The question was at which biaxial strain in the (001) plane the density of LaY3Pt4Bi4 (Cm) reached 11.3 g/cm³, within 0.1 g/cm³. I answered it with calculations using PET-OMAD-S in UPET. Runs were possible at -1.2, 0, +1.2 and +2.4 % and at no other settings.

The starting point was 0 %, and the run there gave 11.1 g/cm³. With the result too low, I used the fact that stretching a crystal usually lowers its density to pick the side of the next step. -1.2 % gave 11.3 g/cm³. That was within the tolerance of the target, so the search stopped there.